Finding the biaxial strain in the (001) plane that gives Si3C (P-4m2) the wanted maximum zone-centre phonon frequency without LO shift

For Si3C (P-4m2), we search for the biaxial strain in the (001) plane that gives a maximum zone-centre phonon frequency without LO shift of 829 cm⁻¹ within 3 cm⁻¹, calculating each setting with Tersoff in LAMMPS 22 Jul 2025. Keep in mind that calculations are available only at 0, +1.2, +2.4 and +3.6 %, so the answer has to be one of these settings.

We start at 0 % and obtain 870 cm⁻¹. Result of the first run, at an extreme setting: too high. Settings on one side are therefore excluded, and +2.4 % is run next. It gives 828 cm⁻¹. This meets the target of 829 cm⁻¹ within the tolerance, so no further runs are needed.